Among 14 crystals of two elements, we look for a volume per atom of 12.1 Å³, allowing a tolerance of 0.6 Å³. The volume per atom is computed with PET-OMAD-S in UPET 0.3.1, one candidate at a time. Each candidate's mean atomic mass is available beforehand and is shown below.

```
candidate         mean atomic mass (u)
MgBi (WC type)                     117
ZrSn2 (Fddd)                       110
Zn13Fe (C2/m)                       65
Ta2C (Fd-3m)                       125
Ti2N (I4_1/amd)                     37
Nb3N5 (Cmcm)                        44
Ga3Fe (P4_2/mnm)                    66
Al2Cu (P4/mmm)                      39
Al2Ni (Cmcm)                        38
LiCu5 (P6/mmm)                      54
BaO (P4_2/mnm)                      77
HfV3 (Cmmm)                         83
CuC6 (P6/mmm)                       19
GeSn (Amm2)                         96
```

Earlier results for crystals of two elements show that those with a higher mean atomic mass mostly have a larger volume per atom. This tendency guides the choice among the candidates.

For LiCu5, the first candidate, the volume per atom comes out as 13.3 Å³.

Because this is too high, the search moves to Nb3N5, a crystal with a lower mean atomic mass of 44 u. Its result is 12.7 Å³.

This crystal matches the target of 12.1 Å³ within the tolerance and is the one that was looked for.